The task is to locate the thickness of a film with (110) faces for which the ionisation energy of AlSb (zinc blende) equals 4.817 eV, with a tolerance of 0.002 eV. All runs use PW91 in PySCF. The geometries come from an earlier relaxation with PBE. Because the runs were restricted to 6.6, 11, 15.4 and 19.8 Å, intermediate settings are not considered here.

The search begins at 15.4 Å, where the result is 4.822 eV. This is above the target, and a single run does not show in which direction to move, so a second run is made at 6.6 Å. It gives 4.902 eV. Because the last change led away from the target, the next setting, 19.8 Å, lies on the other side. It gives 4.817 eV. The result is close enough to the target value of 4.817 eV, so the search ends after three runs.